This entry determines, by calculations with r2SCAN in VASP, the biaxial strain in its plane that brings the band gap of W3MoSe8 (single layer) to 1.482 eV within 0.020 eV. Calculations are available at the following settings only: 0, +1, +2 and +3 %.

At 0 %, the starting point, the result is 1.590 eV. At the extreme setting used first, the value was too high. This leaves only the settings on one side to be tried. The run at +2 % gives 1.383 eV. A linear estimate from the last two results places the target near +1.0 %. The closest setting that can be used is +1 %, which yields 1.484 eV. The setting +1 % gives 1.484 eV, which meets the target. In all, three runs were needed.